# In search of the right biaxial strain in the (0001) plane: the mean nearest-neighbour distance of Zn2SeS (P3m1)

For Zn2SeS (P3m1), I searched for the biaxial strain in the (0001) plane that sets its mean nearest-neighbour distance to 2.355 Å, within 0.001 Å, using PBEsol in Quantum ESPRESSO. The settings available to me were limited to -0.8, 0, +0.8 and +1.6 %.

The first calculation, at 0 %, comes out at 2.348 Å. So far the value was too low. It is well established that stretching a crystal usually moves its atoms apart, so the next setting to try was +0.8 %, and it gave 2.355 Å. That result lies within the tolerance, so two runs were all it took.